Which pressure brings the change in volume per atom of MgAlInO4 (R3m) to −2.7 %, give or take 0.1 %? The answer comes from SevenNet-l3i5 calculations in SevenNet. The data set covers 1.5, 3, 4.5 and 6 GPa and no intermediate settings.

The search opens with a run at 6 GPa, which gives −3.6 %. A first run at the edge of the range gave a value that was too low. Because settings remain on one side only, 3 GPa is tried next. It gives −1.9 %.

A linear estimate from the previous two runs gives about 4.4 GPa. Next comes 4.5 GPa, the nearest available setting, with −2.8 %. With the target of −2.7 % met within the tolerance, the search ends.